Target lattice parameter a among crystals of space group P2_13

Which of 12 crystals of space group P2_13 has a lattice parameter a of 4.8126 Å, within 0.0200 Å? I calculate the lattice parameter a with LDA in VASP, one candidate at a time. For all candidates, the mean atomic mass is known in advance:

<table>
<tr><th>candidate</th><th>mean atomic mass (u)</th></tr>
<tr><td>MnSi</td><td>41.51</td></tr>
<tr><td>CoGe</td><td>65.78</td></tr>
<tr><td>GaPt</td><td>132.40</td></tr>
<tr><td>RhGe</td><td>87.77</td></tr>
<tr><td>RuSi</td><td>64.58</td></tr>
<tr><td>MnGe</td><td>63.78</td></tr>
<tr><td>CoSi</td><td>43.51</td></tr>
<tr><td>AlPt</td><td>111.03</td></tr>
<tr><td>LaIrSi</td><td>119.74</td></tr>
<tr><td>FeSi</td><td>41.97</td></tr>
<tr><td>FeGe</td><td>64.24</td></tr>
<tr><td>NiSi</td><td>43.39</td></tr>
</table>

My choice was guided by earlier results for crystals of space group P2_13. In these, a higher mean atomic mass mostly comes with a larger lattice parameter a.

I start with FeGe, whose lattice parameter a comes out at 4.5428 Å. Since the value is below the target, I choose RhGe, whose mean atomic mass is higher at 87.77 u. Its result is 4.8164 Å. This is the crystal I was looking for.